# Locating a crystal with a given volume per atom among crystals of space group P-4m2

Which of 13 crystals of space group P-4m2 has a volume per atom of 23.60 Å³, to within 0.60 Å³? We calculate the volume per atom with SevenNet-l3i5 in SevenNet 0.13.0, one candidate at a time.

As a guide, the following table lists the mean atomic mass of each candidate, which is known beforehand.

```
candidate   mean atomic mass (u)
Zn4TeSeS2                  66.53
In2O3                      55.53
MgHgS2                     72.25
RbTiCuN2                   44.98
CoNi3PdPt3                115.83
NbCo3Cu3Os                 81.32
Zr3HfO8                    48.35
GeSnC14                    22.47
SiGeSn2                    84.53
Lu2O3                      79.59
HfSiO4                     45.10
Mn3GaFe3As                 59.62
CdSnP2                     73.27
```

The choice is guided by what earlier results show for crystals of space group P-4m2, namely that a higher mean atomic mass mostly comes with a larger volume per atom.

We calculate MgHgS2 first and obtain 25.05 Å³.

That is too high, so next we take a crystal with a lower mean atomic mass: Mn3GaFe3As, whose mean atomic mass is 59.62 u. It gives 12.30 Å³.

The value is below the target, so we turn to a crystal with a higher mean atomic mass. For Zn4TeSeS2, at 66.53 u, the result is 23.31 Å³.

So this crystal is the answer, matching 23.60 Å³ closely enough.